### The maximum zone-centre phonon frequency without LO shift as a search criterion across crystals of two elements

This search covers 10 crystals of two elements. We seek a maximum zone-centre phonon frequency without LO shift of 425.90 cm⁻¹ within 20.00 cm⁻¹. Each candidate is calculated in turn with PBEsol in VASP 6.6.1.

The known mean atomic masses of the candidates are as follows.

| candidate | structure | mean atomic mass (u) |
|---|---|---|
| SnO2 | Pa-3 | 50.24 |
| Co2Rh | Immm | 73.59 |
| SiO2 | P4_2/mnm | 20.03 |
| LaMg2 | cubic Laves | 62.51 |
| Zn3Au | P-6m2 | 98.28 |
| Cu3P | P6_3/mmc | 55.40 |
| Ag3P | Pmm2 | 88.65 |
| NbIr3 | Cu3Au type | 167.39 |
| La3Zn | Cu3Au type | 120.53 |
| PrO2 | fluorite | 57.64 |

For crystals of two elements, mean atomic mass and maximum zone-centre phonon frequency without LO shift mostly move in opposite directions in earlier results. A higher mean atomic mass therefore suggests a lower maximum zone-centre phonon frequency without LO shift.

We start with Ag3P. It gives 182.32 cm⁻¹. Since this is too low, a crystal with a lower mean atomic mass is taken next: SnO2, with a mean atomic mass of 50.24 u, which gives 630.36 cm⁻¹. A straight line through the last two results puts the target at a mean atomic mass of about 67.77 u. Of the remaining candidates, LaMg2 comes nearest, at 62.51 u. It gives 304.85 cm⁻¹. The last two results suggest, by a linear estimate, a mean atomic mass of about 57.95 u. PrO2 is closest among those left, at 57.64 u. It yields 434.96 cm⁻¹. This is the crystal sought. In total, four runs were made.